## Finding a target density among crystals of space group Imm2

Among 12 crystals of space group Imm2, one with a density of 3.50 g/cm³, within 0.50 g/cm³, is sought. Calculations use PBEsol in VASP 6.6.1, for one candidate at a time. Each candidate is listed below with its known mean atomic mass.

\begin{tabular}{lr}
\hline
candidate & mean atomic mass (u) \\
\hline
Al7GaAs6P2 & 48.13 \\
As3N5 & 36.85 \\
Mg2HgTe2Se & 97.23 \\
TaNb3C4 & 63.46 \\
AlGaIn3P5 & 59.60 \\
CdSn2TeSe2 & 105.90 \\
Zn5TeSeS3 & 62.97 \\
Ni2PdPt2 & 122.79 \\
CaSi6N8 & 21.38 \\
NiPtW & 145.87 \\
Ti2Mo2CN & 52.28 \\
Ge3C2 & 48.38 \\
\hline
\end{tabular}

In earlier results for crystals of space group Imm2, the mean atomic mass and the density mostly rise together. A higher mean atomic mass thus points to a higher density. This guides the choice.

Zn5TeSeS3 is calculated first. It gives 4.87 g/cm³.

Too high. The next candidate should have a lower mean atomic mass. Ge3C2, at 48.38 u, gives 5.93 g/cm³.

Ge3C2 does not follow the rule of thumb. Its result is further from the target. Other factors besides the mean atomic mass must matter. We go on. Since the result is too high, CaSi6N8 comes next. Its mean atomic mass of 21.38 u is lower. The calculation gives 3.02 g/cm³.

This is the crystal that was sought.